Using rev-vdW-DF2 in VASP 6.6.1, the mean nearest-neighbour distance of Bi3Se4 (R-3m) is calculated at several values of the pressure until it comes to 2.9251 Å, within 0.0009 Å. Possible runs are restricted to the settings 0, 0.5, 1, 1.5 and 2 GPa.

Run 1 is at 0 GPa. It gives 2.9298 Å. Current value: too high. Because pressure usually brings the atoms closer together, the search moves toward 0.5 GPa. Result: 2.9253 Å. This is within the tolerance, so the search stops here.